# Strain along the line at right angles to a shortest lattice vector under uniaxial stress as a control on the maximum zone-centre phonon frequency without LO shift of VS2 (single layer)

Using LDA in the unnamed code, we look for the strain along the line at right angles to a shortest lattice vector under uniaxial stress that brings the maximum zone-centre phonon frequency without LO shift of VS2 (single layer) to 460.8 cm⁻¹, allowing a tolerance of 0.7 cm⁻¹. No settings other than 0, +0.75, +1.5 and +3 % were considered in the runs.

Starting at 0 %, the result is 464.2 cm⁻¹. A value that is too high at the very end of the range leaves only one direction open. The search accordingly moves to +0.75 %, where the result is 460.6 cm⁻¹. This meets the target of 460.8 cm⁻¹ within the tolerance, which concludes the search after two runs.